Let's find the share of In replaced by Al at which the mean nearest-neighbour distance of GaIn2Sb3 (Cc) hits 2.6605 Å, within 0.0030 Å. We use UPET 0.3.1 with PET-OMAD-S for each run. The settings we can run are 0, 25, 50, 75 and 100 %, and those are the only ones available to us.

Starting at 25 %, we get 2.6884 Å. The result is too high, and we need a second point to know which way to move. At 50 % we get 2.6750 Å. Putting a straight line through the last two results puts the target at roughly 77 %. The closest setting is 75 %, and there we get 2.6611 Å. That falls within the tolerance, so we are done.